At what biaxial strain in the (001) plane does the volume per atom of Al2O3 (C2/m) come to 9.564 Å³, within 0.020 Å³? Calculations with PBEsol in VASP 6.6.1 provide the answer. Only a fixed set of settings could be run, namely 0, +1, +2 and +3 %.

The starting point was +3 %, where the value came out as 9.863 Å³. The last result was too high, and because stretching a crystal usually gives it more volume, the following run used +1 %. It returned 9.570 Å³. This is within the tolerance, so the search ended there after two runs.